**Searching among crystals with the wurtzite structure for a target maximum zone-centre phonon frequency without LO shift**

We search 12 crystals with the wurtzite structure for one whose maximum zone-centre phonon frequency without LO shift equals 537.8 cm⁻¹ within 20.0 cm⁻¹. Each candidate requires a calculation with SevenNet-0, carried out in SevenNet 0.13.0.

Values of the bulk modulus from earlier calculations are available for all candidates and are listed below.

```
candidate,bulk modulus (GPa)
ZnS,69.8
GaAs,58.2
MgS,52.4
AlN,193.9
ZnTe,42.6
ZnO,134.0
InAs,39.8
CdO,87.4
InSb,37.2
InP,56.7
MgSe,47.2
CdSe,44.4
```

Since earlier results for crystals with the wurtzite structure show that a higher bulk modulus mostly comes with a higher maximum zone-centre phonon frequency without LO shift, the candidates are chosen with this in mind. The first candidate is ZnS, and its maximum zone-centre phonon frequency without LO shift comes out as 296.7 cm⁻¹. The result falls short of the target. The next candidate therefore has a higher bulk modulus: ZnO (134.0 GPa), which gives 515.0 cm⁻¹. The value is below the target, which points to a higher bulk modulus. Accordingly, AlN (bulk modulus 193.9 GPa) is calculated and gives 671.5 cm⁻¹. The rule guiding the search and the values computed so far both point to a bulk modulus from 134.0 GPa to 193.9 GPa. Every candidate not yet tried lies outside this interval. The search therefore ends after three runs, with ZnO closest at 515.0 cm⁻¹.